At what strain along [0001] under uniaxial stress does the mean nearest-neighbour distance of TaVC2 (R-3m) come to 2.1416 Å, within 0.0004 Å? Calculations with PBEsol in GPAW 26.7.0 answer this. Values exist only at 0, +0.75, +1.5 and +2.25 %, with no intermediate settings.

The search starts at +0.75 %, with 2.1361 Å. With the current value too low, the search moves to +2.25 %, because stretching a crystal usually moves its atoms apart. This setting gives 2.1415 Å. This is within the tolerance of the target, and the search ends.